# Search among crystals that contain bromine for a target band gap

The aim was to find, among 15 crystals that contain bromine, one whose band gap is 2.03 eV to within 0.20 eV. I used PBE in VASP and calculated one candidate at a time. For each candidate, the formation energy is already known from earlier calculations. I collect these values in the following table.

| candidate | formation energy (eV/atom) |
|---|---|
| Cs3Na3Br2O2 (Fmmm) | −1.3176 |
| Ni2BrN (P3m1) | 0.2517 |
| CsRbSnBr2Cl4 (I-4m2) | −1.4627 |
| CuAgIBr (R3m) | −0.3437 |
| KScBr4 (Cmmm) | −1.7886 |
| K2Zn3P2Br2 (Ima2) | −0.7409 |
| Cs2PbPBr (Cmmm) | −0.5987 |
| Na4BrF3 (Pm-3m) | −2.2632 |
| Na3BrCl2 (Immm) | −1.7657 |
| Cs2AgSbBr6 (Fm-3m) | −1.1793 |
| Pb2SbBr (P4/mmm) | −0.2776 |
| Na2CuBr2Cl (P3m1) | −1.1643 |
| KLiBr3 (R-3c) | −1.2600 |
| Cs3BiSbBr9 (P3m1) | −1.3299 |
| CsTlBr2 (P-3m1) | −1.3827 |

For crystals that contain bromine, earlier results indicate that a higher formation energy mostly goes with a smaller value of band gap, and I chose the candidates with this in mind.

A first run for Na2CuBr2Cl gives 1.37 eV.

The result lies below the target, so the next candidate was CsRbSnBr2Cl4, with a lower formation energy of −1.4627 eV/atom. Its result is 2.03 eV.

I therefore take this crystal as the answer to the search, after two runs in total.